**A crystal with a chosen minimum direct gap, picked from crystals that contain arsenic**

This entry searches 12 crystals that contain arsenic for one with a minimum direct gap of 0.53 eV, within 0.06 eV. Candidates are calculated one by one with PBEsol in VASP 6.6.1. Geometries were not relaxed here. They were taken from a relaxation with PBE. The mean atomic mass is known for all candidates and is given here.

```
candidate    structure  mean atomic mass (u)
Li4Zn4AsP3       P-43m                    38
SnAs2S4           Pnma                    57
Li2TaAsO6           R3                    37
AlGa2SbAs2        Imm2                    73
Ga4AsP3           Amm2                    56
Ga2BAs3           Imm2                    63
Cd2As2O7          C2/m                    44
Al2AsP              Cm                    40
Li3As           P6/mmm                    24
Al2GaIn2As5         Cm                    73
Ga2AsP            P3m1                    61
In7AsP6           Imm2                    76
```

For crystals that contain arsenic, earlier results indicate that the minimum direct gap is mostly smaller where the mean atomic mass is higher. The search uses this to decide which candidate to try.

The first candidate is Ga4AsP3. Its minimum direct gap is 1.04 eV. Too high, so the search moves to a higher mean atomic mass. Ga2BAs3 has 63 u and gives 0.52 eV. This is the crystal searched for. The search ends.